This section determines the share of Hf replaced by Zr that brings the lattice parameter a of Hf3VN4 (Cmmm) to 6.3178 Å within 0.0100 Å. The calculations use MACE-MPA-0 in MACE. The calculations cover only the settings 0, 33.3, 66.7 and 100 %.

We begin at 100 % and obtain 6.3431 Å. With the first run at the outermost setting and its value too high, all remaining settings lie on a single side. The calculation therefore continues with 66.7 %, which yields 6.3397 Å. We continue in the same direction, since the last step does not go far enough, and run at 33.3 %. This gives 6.2868 Å. No available setting meets the target of 6.3178 Å. It lies between the results for the neighbouring settings 33.3 % and 66.7 %, but both miss the tolerance. The search reports 66.7 % as the closest, with 6.3397 Å, and a linear interpolation places the target at about 53 %.